Screening crystals of space group Pmmn for a given formation energy

Among 13 crystals of space group Pmmn, I searched for one whose formation energy equals -2.74 eV/atom to within 0.10 eV/atom, using LDA calculations in Quantum ESPRESSO 7.5, one candidate at a time.

From earlier calculations, I have the following values of volume per atom for the candidates.

\begin{tabular}{lr}
\hline
candidate & volume per atom (Å³) \\
\hline
ScAlN2 & 9.6 \\
ZrTiSi4 & 14.8 \\
Ti3Cu2Ag & 14.1 \\
Ag2PdSn & 16.5 \\
ZrTiO4 & 10.1 \\
YScN2 & 12.4 \\
Ti3AlCu2 & 14.0 \\
ZrHfO4 & 10.7 \\
Ni3Mo & 11.1 \\
ZrSiO4 & 9.8 \\
AlNi & 11.5 \\
ScInN2 & 11.5 \\
ZrGeO4 & 10.2 \\
\hline
\end{tabular}

I picked the next candidate using a trend seen in earlier results for crystals of space group Pmmn, where those with a larger volume per atom mostly also have a higher formation energy.

The formation energy of Ti3AlCu2, the first candidate, is -0.22 eV/atom.

To bring the result down, I turned to ZrTiO4, which has a smaller volume per atom of 10.1 Å³. Its result is -3.54 eV/atom.

A straight line through the last two results puts the target at a volume per atom of about 11.0 Å³. Of the remaining candidates, Ni3Mo comes nearest (11.1 Å³), and it gives -0.14 eV/atom.

From a linear estimate based on the last two results, the target corresponds to a volume per atom near 10.3 Å³. The closest remaining candidate is ZrGeO4, with 10.2 Å³. Its result is -2.69 eV/atom.

With this result, the crystal meets the target value -2.74 eV/atom, and no further candidates were needed.